At which share of As replaced by N does the volume per atom of InAs (zinc blende) reach 29.302 Å³, within 0.700 Å³? This is answered here by calculations with PBE in VASP 6.6.1. For reference, the available settings are 0, 25, 50, 75 and 100 %, and no others.

At 75 %, the first calculation yields 18.976 Å³. The first value falls short of the target. A second run at 25 % shows the direction of change and gives 25.644 Å³. Continuing in the same direction, the next run is at 0 %, with a result of 29.627 Å³. The result meets the target within the tolerance, which ends the search after three runs. The exact target of 29.302 Å³ would lie at about 2.0 %, by interpolation between the runs.